We want the pressure that brings the mean nearest-neighbour distance of LiCuPbN2 (P-4m2) to 2.11 Å. A deviation of up to 0.01 Å is accepted. The runs use LDA, in SIESTA. Runs are only possible at 0, 4, 8 and 12 GPa.

The first run is at 0 GPa. It gives 2.17 Å.

The result so far is too high. Physics gives a guide here: pressure usually brings the atoms closer together. Following it, we choose 8 GPa and obtain 2.11 Å. That is close enough to 2.11 Å. The search stops after two runs.